At what strain along [0001] under uniaxial stress does the band gap of GaAlAs2 (P3m1) come to 0.852 eV, within 0.006 eV? To answer this, we ran calculations with revTPSS in VASP 6.6.1 at a sequence of settings. The set of settings we were able to run comprises 0, +1.2, +2.4 and +3.6 % and nothing else.

At +1.2 %, the first calculation returned 0.887 eV. That was higher than wanted, but one run could not show which way to go, so we probed at +3.6 % as well and found 0.778 eV. Following a straight line through the previous two results, we expected to meet the target at about +2.0 %. The closest available setting, +2.4 %, gave 0.848 eV. This lies within the tolerance, so the search ended here after three runs.